**Screening films that contain bromine for a target band gap**

Target: a band gap of 1.8 eV, within 0.1 eV. Candidates: 8 films that contain bromine. Method: LDA in VASP, one candidate at a time.

For each candidate, the mean nearest-neighbour distance is known from earlier calculations. The table shows these values.

```
candidate	crystal structure	film	mean nearest-neighbour distance (Å)
BaSrCuBrO2(11-20)	R3m	6.1 Å	2.177
K2BrCl(11-20)	R-3m	4.4 Å	2.945
CsPbBr3(010)	Pnma	6.7 Å	2.955
RbBr(110)	CsCl type	22.4 Å	3.425
Si3Br(0001)	–	10 Å, H-capped, Br at the surface	2.280
MgSn2Br6(10-10)	P-31m	18.2 Å	2.695
Na4Br2O(001)	I4/mmm	7.3 Å	2.459
Li5Br2Cl3(11-20)	R-3m	7.2 Å	2.367
```

The choice follows a trend seen in earlier results for films that contain bromine. When the mean nearest-neighbour distance is larger, the band gap is mostly larger too.

1. First we calculate Si3Br(0001). The band gap is 0.5 eV.
2. The result is below the target. Next is MgSn2Br6(10-10), whose mean nearest-neighbour distance is larger, at 2.695 Å. It gives 1.8 eV.

This is the one that was looked for. The search stops after two runs.